### Choosing the pressure for CeCu2Si2 (I4/mmm) to reach a set density of states near the Fermi level

Which pressure gives CeCu2Si2 (I4/mmm) a density of states near the Fermi level of 1.097 states/eV per atom, within 0.020 states/eV per atom? To find out, we ran PBEsol calculations in FLEUR MaX-R8.1 at several settings. The geometries were taken from an earlier relaxation with r2SCAN. We were able to run the calculations at 0, 4, 8 and 12 GPa, and at no other settings.

At 0 GPa, the starting point, the result is 1.401 states/eV per atom. The starting setting was at one end of the range, and the value it produced is too high. This leaves only settings on one side to try. We therefore continue with 4 GPa, which yields 1.226 states/eV per atom. Drawing a straight line through the two most recent points gives roughly 6.9 GPa for the target. The closest setting we can use is 8 GPa, and it yields 1.091 states/eV per atom. The search is therefore complete after three runs.